Electron affinity across films with (100) faces: finding a crystal with a set value

Problem: which of 9 films with (100) faces has an electron affinity of 4.566 eV, within 0.090 eV? The electron affinity is calculated for one candidate at a time with optB88-vdW in SIESTA. Before these calculations, all structures were relaxed with a different method, r2SCAN.

Earlier calculations give the following values of band gap for the candidates.

```json
[
  {"candidate": "Ge(100)", "crystal structure": "P4_32_12", "film": "5.9 Å, H-capped", "band gap (eV)": 1.42},
  {"candidate": "YClO(100)", "crystal structure": "P4/nmm", "film": "9.7 Å", "band gap (eV)": 4.43},
  {"candidate": "LaZnSbO(100)", "crystal structure": "P4/nmm", "film": "8.4 Å", "band gap (eV)": 0.61},
  {"candidate": "Sr2TiSnO6(100)", "crystal structure": "P4/mbm", "film": "8.5 Å", "band gap (eV)": 2.20},
  {"candidate": "AlGa4As5(100)", "crystal structure": "Imm2", "film": "6.0 Å", "band gap (eV)": 0.41},
  {"candidate": "LiC(100)", "crystal structure": "Immm", "film": "7.3 Å", "band gap (eV)": 3.48},
  {"candidate": "AlGa2Sb3(100)", "crystal structure": "Imm2", "film": "4.3 Å", "band gap (eV)": 1.18},
  {"candidate": "Mg2Cd2HgTeSe4(100)", "crystal structure": "C2", "film": "4.8 Å", "band gap (eV)": 1.40},
  {"candidate": "AlIn2As3(100)", "crystal structure": "I-4m2", "film": "6.3 Å", "band gap (eV)": 0.47}
]
```

Here we rely on earlier results for films with (100) faces, in which a larger band gap mostly goes together with a smaller electron affinity.

We begin with YClO(100) and obtain 1.598 eV. Too low, then. Next is LaZnSbO(100), whose band gap of 0.61 eV is smaller, and it yields 2.333 eV. As the value falls short of the target, the next candidate should have a smaller band gap. This is AlGa4As5(100), at 0.41 eV, which gives 4.769 eV. To bring the result down, the search picks a crystal with a larger band gap: AlIn2As3(100) (0.47 eV). It gives 4.602 eV. With this crystal the search ends after four runs.